Here the pressure is varied until the density of CuAu2Sn (Heusler) comes to 14.20 g/cm³, allowing 0.04 g/cm³ either way. Each run is a PBEsol calculation in VASP. Of all the settings one might want, only 0, 2, 4 and 6 GPa can actually be computed.

The first calculation is at 2 GPa and yields 14.07 g/cm³. Here it helps to recall that pressure raises the density. The value is currently too low, so the next run uses 4 GPa and gives 14.28 g/cm³. The search ends without a match. Settings 2 GPa and 4 GPa are neighbours, and their results bracket 14.20 g/cm³, yet both fall outside the tolerance. Of the two, 4 GPa comes closest at 14.28 g/cm³. Interpolating linearly between them puts the target at roughly 3.2 GPa.